For Ir (fcc), find the pressure at which the Fermi velocity comes to 7.857 ×10⁵ m/s within 0.020 ×10⁵ m/s. Each run is a calculation with PBE in Quantum ESPRESSO 7.5. At settings other than 0, 4, 8 and 12 GPa, no runs are possible.

Starting at 0 GPa, the result is 7.738 ×10⁵ m/s. Result of the first run: too low, at an extreme setting. That leaves the settings on one side only. Next: 4 GPa, which gives 7.861 ×10⁵ m/s. Here the result meets the target of 7.857 ×10⁵ m/s within the tolerance, and the search is finished.